This entry searches 9 crystals of space group P6_222 that contain oxygen for one with a band gap of 6.2 eV, within 0.1 eV. Candidates are calculated one by one with PBEsol in VASP 6.6.1. From earlier calculations, the candidates have the following values of volume per atom.

```
candidate	volume per atom (Å³)
CaTeO4	18.339
CaSeO4	16.382
CaSO4	14.641
YPO4	14.070
LuPO4	13.624
SiO2	13.856
HfO2	24.311
CO2	8.096
SnO2	22.670
```

For crystals of space group P6_222 that contain oxygen, earlier results indicate that the band gap is mostly smaller where the volume per atom is larger. The search uses this to decide which candidate to try.

The search starts with CaTeO4. The result is 2.4 eV.

That is too low. So the next candidate has a smaller volume per atom: LuPO4, with 13.624 Å³. It gives 5.3 eV.

The result is below the target. CO2 has a smaller volume per atom (8.096 Å³) and is tried next. It gives 6.2 eV.

This is the one that was looked for, with the target of 6.2 eV met.